# Selecting among crystals of space group Pmm2 that contain oxygen by band gap

We seek, among 11 crystals of space group Pmm2 that contain oxygen, a crystal whose band gap equals 1.44 eV to within 0.10 eV, calculating the band gap of each candidate in turn with SIESTA using LDA. The structures had been optimised beforehand with PBE, a different method from that of the present calculations. Each candidate's mean atomic mass, known from the outset, is collected in the table that follows.

```
candidate,mean atomic mass (u)
LiTi2AlO6,22.57
ZrHf3O8,62.89
Ba2ZrTiO6,50.97
SrHf2PbO6,74.78
BaZr2PbO6,62.30
SrZr2PbO6,57.33
Hf3TiO8,59.28
WMoO6,46.97
SiGe3Sn4O16,40.70
Si3GeSn4O16,36.99
Hf3SnO8,65.18
```

Among crystals of space group Pmm2 that contain oxygen, earlier results indicate that a higher mean atomic mass mostly goes together with a larger band gap, which served as a guide in selecting the next candidate. The search starts with SrHf2PbO6, for which the calculation gives 3.18 eV. Too high a result leads next to Ba2ZrTiO6, whose mean atomic mass of 50.97 u is lower, and the calculation gives 2.20 eV. The linear estimate points to a mean atomic mass of about 32.51 u, and among the crystals still available Si3GeSn4O16, at 36.99 u, lies closest. It gives 1.42 eV. As this result meets the target within the tolerance, this crystal is the one being looked for, and the search was complete after three runs.